## Finding the share of Si replaced by Ge at which SiO2 (P6_3/mmc) reaches the wanted lattice parameter a

At which share of Si replaced by Ge does the lattice parameter a of SiO2 (P6_3/mmc) come to 5.5492 Å, within 0.0200 Å? We answer this with PBE calculations in VASP. Runs are possible only at 0, 25, 50, 75 and 100 %.

Run 1 at 100 % gives 5.6544 Å.

Since the first run, at an extreme setting, came out too high, settings on only one side are left. Next: 50 %, giving 5.4627 Å.

By a straight line through the last two points, the target lies near 73 %. At 75 %, the closest available, the result is 5.5516 Å.

The target, 5.5492 Å, is met within tolerance. Search complete.